We want to find the biaxial strain in the (010) plane that brings the minimum direct gap of ZnBeTeSe (Pmm2) to 2.099 eV, with a tolerance of 0.020 eV, using HSE06 calculations in VASP 6.6.1. Before these calculations, the structures were relaxed with r2SCAN, a different method. Runs are available only at -3, -2, -1 and 0 %, and no intermediate settings may be used.

Starting at -1 %, we find 2.233 eV. We are above the target and do not yet know the direction to move in, so we calculate at -3 % as well and get 1.919 eV.

The straight line through the two latest runs meets the target at about -1.9 %. Taking the nearest available setting, -2 %, we find 2.094 eV. That is close enough to 2.099 eV to meet the tolerance, and the search is therefore finished.